### Finding the share of Si replaced by Ge that gives CoSi2 (fluorite) a chosen density of states near the Fermi level

At which share of Si replaced by Ge does the density of states near the Fermi level of CoSi2 (fluorite) come to 0.32 states/eV per atom? The tolerance is 0.01 states/eV per atom. To answer this, I ran r2SCAN calculations in VASP. We were limited to runs at 0, 25, 50, 75 and 100 %.

The first run, at 75 %, gives 0.43 states/eV per atom. The first result is too high. It is not yet clear which way to go. To find out, a run at 100 % follows. It gives 0.48 states/eV per atom. A straight line through the last two runs reaches the target at about 20 %. The nearest available setting is 25 %. It gives 0.32 states/eV per atom. This value is close enough to 0.32 states/eV per atom. No further runs are needed.